The aim is to find the biaxial strain in the (100) plane at which NiB (Cmcm) has a density of 7.387 g/cm³, within 0.010 g/cm³. The density is calculated with r2SCAN in the unnamed code. Runs are possible only at the following settings: -3.6, -2.4, -1.2 and 0 %.

A first calculation at 0 % gives 7.306 g/cm³.
So far the result is too low. It is known that stretching a crystal usually lowers its density. The next setting is therefore −2.4 %, and it yields 7.471 g/cm³.
A straight line through the two latest results gives about −1.2 %. The nearest setting that can be used is −1.2 %. It gives 7.384 g/cm³.
The result matches 7.387 g/cm³ within the tolerance. The search ends here.

All runs are collected in the following table in chronological order.

| strain (%) | density (g/cm³) |
|---|---|
| 0 | 7.306 |
| −2.4 | 7.471 |
| −1.2 | 7.384 |